**The biaxial strain in the (111) plane that gives Cs3Rb (Fm-3m) a chosen volume per atom**

The target is a volume per atom of 102.1 Å³ for Cs3Rb (Fm-3m), within 0.4 Å³. The setting to vary is biaxial strain in the (111) plane. Each run uses CHGNet 0.3.0 in the chgnet package. The settings at which a calculation may be performed are restricted to -2, -1, 0, +1 and +2 %.

Start at 0 %. The result is 106.0 Å³.

So far the result was too high. It is known that stretching a crystal usually gives it more volume. That pointed to -2 % as the next setting. The run gave 101.8 Å³.

This is within the tolerance. The search ends here.

Between the runs, the value 102.1 Å³ is reached at roughly -1.86 %. This comes from interpolation.